**Finding a crystal with a given effective electron mass among crystals of space group I-4m2**

Which of 11 crystals of space group I-4m2 has an effective electron mass of 0.27 mₑ, within 0.04 mₑ? I calculate the effective electron mass with HSE06 in VASP 6.6.1, one candidate at a time.

From earlier calculations I already have the minimum direct gap for every candidate:

| candidate | minimum direct gap (eV) |
|---|---|
| Al2AgAsSe2 | 1.9 |
| In3As2P | 0.7 |
| Sc2AgAsSe2 | 2.4 |
| KLiCdTe2 | 2.2 |
| Ti2SiGeO8 | 4.5 |
| In2AgAsSe2 | 0.6 |
| KLiZnTe2 | 2.4 |
| KLiHgTe2 | 1.3 |
| Hf2SiGeO8 | 7.0 |
| SiGeSn2O8 | 3.7 |
| KLiMgTe2 | 3.2 |

I choose the next candidate using a trend seen earlier for crystals of space group I-4m2: where the minimum direct gap is larger, the effective electron mass is mostly larger as well.

My first run is for In2AgAsSe2, and the result is 0.06 mₑ. The result is below the target. Next is KLiHgTe2, with a larger minimum direct gap of 1.3 eV, which gives 0.14 mₑ. Since this falls short, the next candidate should have a larger minimum direct gap. I choose Al2AgAsSe2, at 1.9 eV, and get 0.19 mₑ. Drawing a straight line through the last two points, I expect the target near a minimum direct gap of 2.9 eV. I take KLiMgTe2, at 3.2 eV the nearest one left, and get 0.22 mₑ. Too low, so I move to a larger minimum direct gap and pick SiGeSn2O8 (3.7 eV). The result is 0.26 mₑ. With this crystal the search is complete after five runs.